At what pressure is the density of HfSnSO2 (P4/mmm) equal to 6.94 g/cm³, within 0.02 g/cm³? PBE calculations in GPAW 26.7.0 give the answer. Runs are possible only at the following settings: 0, 2, 4 and 6 GPa.

The first run, at 0 GPa, gives 6.81 g/cm³.

The current value is too low. It is known that pressure raises the density. This points to 2 GPa, and the run there gives 6.93 g/cm³.

That result is close enough to 6.94 g/cm³. The search stops after two runs.